### Finding the biaxial strain in the (100) plane that gives WMoPb2O8 (I-4) a target band gap

For WMoPb2O8 (I-4), the biaxial strain in the (100) plane is varied until the band gap comes to 2.98 eV within 0.01 eV. Runs use GPAW 26.7.0 with PBE. Only the settings -1.5, 0, +1.5 and +3 % are available for runs.

The search starts at 0 % with a result of 2.90 eV. This is too low, and one run does not show which way to go, so a second run is made at +1.5 %. It gives 2.94 eV. A straight line through the last two runs reaches the target at about +3.0 %. The nearest available setting, +3 %, gives 2.98 eV. This meets the target 2.98 eV within the tolerance. The search ends here, after three runs.